In this protocol the thickness of a film with (100) faces is varied until the ionisation energy of Al2O3 (C2/m), calculated with PBE in CP2K 2026.2, matches 7.140 eV within 0.006 eV. As a preliminary step, the crystal structures had been relaxed with PBEsol, and these structures were then used unchanged. Only the settings 5.7, 11.5, 17.2 and 22.9 Å are admissible in the runs, which means that the search proceeds over these values alone.

The search opens with a run at 22.9 Å, which gives 6.987 eV.

The extreme setting used in the first run produced a value that was too low, which leaves only one side of the range open. The run with 17.2 Å follows and gives 7.036 eV.

The last step went in the right direction but not far enough, so we continue further to 11.5 Å, which gives 7.139 eV.

Since this falls inside the tolerance, the search ends, after three runs in total.

Below, the runs are listed one by one in the order in which they were made.

| thickness (Å) | ionisation energy (eV) |
|---|---|
| 22.9 | 6.987 |
| 17.2 | 7.036 |
| 11.5 | 7.139 |